Matching a target band gap within a set of crystals that contain indium

Among 8 crystals that contain indium, we look for one whose band gap comes to 1.4 eV, with a tolerance of 0.1 eV. We compute the band gap candidate by candidate, using rSCAN in GPAW. The crystal structures come from an earlier relaxation with r2SCAN.

The table below lists the known mean atomic mass of each candidate.

| candidate | structure | mean atomic mass (u) |
|---|---|---|
| LiInSe2 | Pna2_1 | 70 |
| InCl | Cmcm | 75 |
| In2SbP | P3m1 | 96 |
| Sc2AlIn3N6 | P2/m | 45 |
| GaIn3As4 | Pm-3m | 89 |
| AlInSbP | P3m1 | 74 |
| Zr2InB | P6_3/mmc | 77 |
| AlGaIn2As4 | P-42m | 78 |

The choice follows a trend from earlier results. In crystals that contain indium, the band gap is mostly smaller when the mean atomic mass is higher. We begin the search with AlGaIn2As4. Its band gap comes out as 0.7 eV. With the result below the target, we turn to a lower mean atomic mass. The candidate AlInSbP has a mean atomic mass of 74 u and gives 0.4 eV. For AlInSbP, the result departs from the target, which the rule of thumb does not predict. Other factors besides the mean atomic mass play a role, so we continue. Because the result is too low, we move to a lower mean atomic mass and choose Sc2AlIn3N6 (45 u). Its result is 1.4 eV. The search stops here, after three runs, because this crystal meets the target closely enough.